NaBr (rock salt): setting band gap by pressure

Search over pressure for NaBr (rock salt). Target band gap: 5.6 eV ± 0.1 eV. Method HSE06@PBE, program GPAW 26.7.0. The crystal structures used here had been relaxed with PBEsol. Only 0, 2, 4 and 6 GPa are open for calculation.

Run 1: 0 GPa, result 5.3 eV. Too low on the first run, which already used an extreme setting. The search can only continue on the opposite side. 4 GPa gives 5.8 eV. A straight line through the last two runs reaches the target near 2.4 GPa. Nearest available setting 2 GPa gives 5.6 eV. This result is close enough to 5.6 eV, and the search ends.